# Finding the biaxial strain in its plane that gives BiSbTe3 (single layer) a target band gap

We looked for the biaxial strain in its plane that brings the band gap of BiSbTe3 (single layer) to 0.462 eV (tolerance 0.010 eV), calculating with PBEsol in VASP. The settings open to us are limited to 0, +0.8, +1.6 and +3.2 %.

At 0 % the result is 0.729 eV. Starting from an extreme setting gave a value above the target. That leaves only the settings on one side, and +1.6 % comes next, at 0.590 eV. From the last two runs, a linear estimate gives roughly +3.07 %. The run at +3.2 %, the closest available, yields 0.460 eV. That meets the tolerance, and the search finishes after three runs.